Selecting from crystals that contain iodine by volume per atom

Target: volume per atom of 29.769 Å³ ± 0.800 Å³ among 12 crystals that contain iodine. Candidates are calculated one by one with rev-vdW-DF2 in VASP.

Known mean atomic mass of each candidate:

<table>
<tr><th>candidate</th><th>mean atomic mass (u)</th></tr>
<tr><td>Sn2SbS2I3 (Cmc2_1)</td><td>100.5</td></tr>
<tr><td>MoAsI (P-6m2)</td><td>99.3</td></tr>
<tr><td>Sb4PI (P4mm)</td><td>107.5</td></tr>
<tr><td>IClF6 (Cm)</td><td>34.5</td></tr>
<tr><td>V2TeI2O (P4mm)</td><td>83.2</td></tr>
<tr><td>SrIBr (P3m1)</td><td>98.1</td></tr>
<tr><td>Ga2SbI (P-6m2)</td><td>97.0</td></tr>
<tr><td>CoI2O8 (R-3)</td><td>40.1</td></tr>
<tr><td>WMoP2I2 (Pmc2_1)</td><td>99.3</td></tr>
<tr><td>TaInPI (P3m1)</td><td>113.4</td></tr>
<tr><td>CdI2 (CdI2 type)</td><td>122.1</td></tr>
<tr><td>NbMnI6 (P-31m)</td><td>113.7</td></tr>
</table>

For crystals that contain iodine, earlier results link mean atomic mass and volume per atom: where the mean atomic mass is higher, the volume per atom is mostly larger as well. This sets the order of the search.

The first candidate is V2TeI2O. Its volume per atom comes out as 22.541 Å³. The result is too low. Moving to a higher mean atomic mass, Sb4PI at 107.5 u gives 29.616 Å³. This crystal matches the target within the tolerance, which ends the search after two runs.